Finding the strain along [001] under uniaxial stress that gives Ge4Se3S (Pm) a desired band gap

The question addressed here is at which strain along [001] under uniaxial stress the band gap of Ge4Se3S (Pm) reaches 0.655 eV, within 0.005 eV, and it is answered by LDA calculations in GPAW. Structural relaxation had been performed earlier with rev-vdW-DF2, and the resulting crystal structures were used as they were. Calculations are available only at -1, -0.5, 0, +0.5 and +1 %, so the answer can be given only in terms of these settings.

The first setting tried is +1 %, which gives 0.639 eV. The opening run used a setting at the limit of the range, and its value turned out to be too low. This left only one side of the range open, so the search moved on to +0.5 %, where the value was 0.666 eV. The search ends without a setting that meets the tolerance. The target of 0.655 eV lies between the results at the neighbouring settings +0.5 % and +1 %, yet neither comes close enough, the nearer being +0.5 % with 0.666 eV. A straight line between the two results would reach the target at about +0.70 %.